In this exercise, we look for the biaxial strain in the (0001) plane at which InCuTe2 (R3m) has an in-plane stress of -0.79 GPa, to within 0.20 GPa. The calculations use PBEsol in VASP 6.6.1. The available runs cover -1.6, -0.8, +0.8 and +1.6 %, and no other settings.

Our first run is at +0.8 %. The result is 0.75 GPa. At this point the result is too high, and more stretching needs more tensile stress. The search therefore continues with -0.8 %, which yields -0.81 GPa.

We are within the tolerance now, so the search stops here after two runs. By interpolation, the setting for exactly -0.79 GPa is about -0.779 %.